At which biaxial strain in the (11-20) plane does the mean nearest-neighbour distance of Hf2CN (R-3m) reach 2.2909 Å, within 0.0010 Å? Calculations with PBE in CP2K 2026.2 should answer this. The available settings are 0, +1, +2 and +3 %, and no others.

We start at 0 % and get 2.2859 Å. The value so far is too low. Since stretching a crystal usually moves its atoms apart, the next setting to try is +2 %. It gives 2.2978 Å. The linear estimate from the last two runs is about +0.8 %. The closest available setting is +1 %, and it gives 2.2916 Å. Close enough to the target of 2.2909 Å. The search ends after three runs.